Target: an in-plane stress of 1.0 GPa for TiCdAsP (R3m), to within 0.2 GPa, by varying the biaxial strain in the (0001) plane. Calculations were done with PBEsol in VASP. We can carry out calculations at -2, -1, +1 and +2 %, and at no other settings.

The run at −2 % comes out at −1.6 GPa.

The value so far is too low. Since more stretching needs more tensile stress, the next run uses −1 %, which gives −0.8 GPa.

Linearly, the target should lie near +1.2 %. The closest setting available is +1 %, and it gives 0.9 GPa.

Close enough to 1.0 GPa, so the search is complete.

All runs are collected in the following table, in the order in which they were performed.

```json
[
  {"strain (%)": -2, "in-plane stress (GPa)": -1.6},
  {"strain (%)": -1, "in-plane stress (GPa)": -0.8},
  {"strain (%)": 1, "in-plane stress (GPa)": 0.9}
]
```